**Which of the crystals of space group P3m1 has the maximum zone-centre phonon frequency without LO shift we want**

Here there are 10 crystals of space group P3m1, and the goal is the one whose maximum zone-centre phonon frequency without LO shift comes to 513.8 cm⁻¹, within 20.0 cm⁻¹. Each candidate is calculated separately with PBE, using VASP.

Earlier calculations provide the volume per atom for all of the candidates, collected in this table:

| candidate | volume per atom (Å³) |
|---|---|
| ZnCd3Se4 | 28.3 |
| MgZn2SnO4 | 13.9 |
| LuInO3 | 12.8 |
| TiAlCo | 14.4 |
| TiHgN2 | 14.7 |
| ZrSi5C6 | 11.4 |
| CdGeBiN | 24.3 |
| CuScO2 | 12.0 |
| CoCuSbP | 16.0 |
| ScAl3N4 | 11.6 |

For crystals of space group P3m1, earlier results show that the volume per atom and the maximum zone-centre phonon frequency without LO shift mostly move in opposite directions, with a larger volume per atom going along with a lower maximum zone-centre phonon frequency without LO shift, and that guides the search.

The first calculation is for CuScO2, and the result is 585.7 cm⁻¹. We're above the target, so we pick MgZn2SnO4, whose volume per atom of 13.9 Å³ is larger. That gives 527.6 cm⁻¹. With that result, close to 513.8 cm⁻¹, this crystal is the one the search was looking for.